The aim is a lattice parameter c of 4.3693 Å for TiNbN2 (P4/mmm), within 0.0040 Å, and the share of N replaced by C needed for it is determined by calculation (PET-OMAD-S, UPET). The choice of setting is confined to 0, 25, 50, 75 and 100 %, as runs cannot be performed anywhere else.

A first run was made at 75 %, giving 4.3615 Å.

The result is too low. Since one run does not show which way to go, a second run was made at 50 %, giving 4.3603 Å.

Since the last step moved away from the target, a run on the other side, at 100 %, was made and gave 4.3704 Å.

As the target is reached within the tolerance, the search is stopped. Three runs were made in all.

The setting that would give exactly 4.3693 Å is estimated at about 96.9 % by interpolation between the runs.